On the strain along [001] under uniaxial stress required for a given mean nearest-neighbour distance of SiGe (zinc blende)

The question considered here is which strain along [001] under uniaxial stress gives SiGe (zinc blende) a mean nearest-neighbour distance of 2.3973 Å, to within 0.0008 Å. It is answered with Tersoff calculations carried out in LAMMPS. The set of settings at which calculations were possible is limited to -3.6, -2.4, -1.2 and 0 %.

A first run is made at 0 %, giving 2.3996 Å. The search has so far produced a value that is too high. As stretching a crystal usually moves its atoms apart, the next run is made at −2.4 %, which returns 2.3922 Å. The last two results, joined by a straight line, indicate a setting of about −0.7 %. The next run uses the closest available value, −1.2 %, and gives 2.3957 Å. No setting satisfies the requirement. The target, 2.3973 Å, falls between the results obtained with the neighbouring settings −1.2 % and 0 %, and neither is within the tolerance. Setting −1.2 % comes nearest, with 2.3957 Å. Interpolating linearly between the two gives approximately −0.7 %.